# Finding a crystal with a chosen longitudinal speed of sound among crystals that contain silicon

Which of 11 crystals that contain silicon has a longitudinal speed of sound of 6.45 km/s, within 0.10 km/s? To answer this, candidates are calculated one after another with PET-MAD-S 1.6 in UPET.

Below, the table lists the mean atomic mass of each candidate, which is already known.

```
candidate,mean atomic mass (u)
TiNbSi4 (F222),42.19
TaSi2Ge2PbC2 (P2),76.70
Si7Ge (P-43m),33.65
SiGe8Sn (Cm),72.78
Si4SnC5 (I-4m2),29.11
CdSiB4 (Pmmm),30.62
ZrTiSi2 (Pmn2_1),48.82
Hf3Si3N8 (R-3m),52.27
HfRhSi (P-62m),103.16
Si5Sn (R32),43.19
TiWSi4 (Amm2),57.34
```

The next candidate was chosen using a trend from earlier results for crystals that contain silicon: a higher mean atomic mass mostly goes with a lower longitudinal speed of sound.

SiGe8Sn is calculated first, with a result of 4.64 km/s.

Since the value is too low, the next candidate is ZrTiSi2, with a lower mean atomic mass of 48.82 u. Its result is 7.13 km/s.

From a straight line through the last two results, the target should lie at a mean atomic mass of about 55.36 u. TiWSi4, at 57.34 u, is the nearest of those left and gives 6.42 km/s.

The search stopped here, since this crystal gives the required value within the tolerance.